## Picking a crystal by its mean nearest-neighbour distance: a look at crystals of space group P31m

The search is for one of 11 crystals of space group P31m with a mean nearest-neighbour distance of 2.7058 Å, give or take 0.0400 Å. Each candidate is calculated in turn with MACE-MPA-0 in MACE.

The mean atomic mass of every candidate is already known:

\begin{tabular}{lr}
\hline
candidate & mean atomic mass (u) \\
\hline
Si3Ge2PbC6 & 42 \\
Zr2HfSi3C6 & 43 \\
Zn5BeO6 & 36 \\
Al2Ga3InAs3N3 & 54 \\
B6AsP2N3 & 20 \\
ScIn2B3N6 & 33 \\
Cd2BiPTe6 & 123 \\
Zn2CdHg3Se3S3 & 98 \\
Al2Ga3InP3N3 & 43 \\
ZnBe3Cd2Te3Se3 & 78 \\
Al5InN6 & 28 \\
\hline
\end{tabular}

Past results for crystals of space group P31m point the way, since a higher mean atomic mass in these crystals has mostly come with a larger mean nearest-neighbour distance.

First up is ScIn2B3N6, and its mean nearest-neighbour distance is 1.7018 Å.

That falls short of the target, which points to a higher mean atomic mass. The choice is Cd2BiPTe6, with a mean atomic mass of 123 u, and it comes out at 2.8117 Å.

A straight line through the last two results puts the target at a mean atomic mass of about 114 u. Of the crystals left, Zn2CdHg3Se3S3 comes closest, at 98 u, and it gives 2.4892 Å.

After three runs, the search comes up empty. Going by the results so far and the rule that guided the search, the crystal we want should have a mean atomic mass between 98 u and 123 u, yet none of the remaining candidates falls in that window. The closest result was that of Cd2BiPTe6, at 2.8117 Å.